Searching crystals with the zinc-blende structure for a wanted lattice parameter a

We look among 8 crystals with the zinc-blende structure for one with a lattice parameter a of 6.19 Å, within 0.02 Å. Each candidate is calculated separately with PBE in GPAW.

The mean atomic mass is already known for every candidate and is listed below.

```
candidate  mean atomic mass (u)
GaF                       44.36
CdS                       72.23
CdSe                      95.69
AlCu                      45.26
SmS                       91.21
ZnSe                      72.18
HgS                      116.33
GaSb                      95.74
```

Earlier results for crystals with the zinc-blende structure show that those with a higher mean atomic mass mostly have a larger lattice parameter a. We use this to decide which candidate to try next. For AlCu, the first crystal we calculate, the lattice parameter a is 5.56 Å. With the value too low, the next choice is CdSe, which has a higher mean atomic mass of 95.69 u and gives 6.19 Å. We have found the crystal we were looking for, after two runs.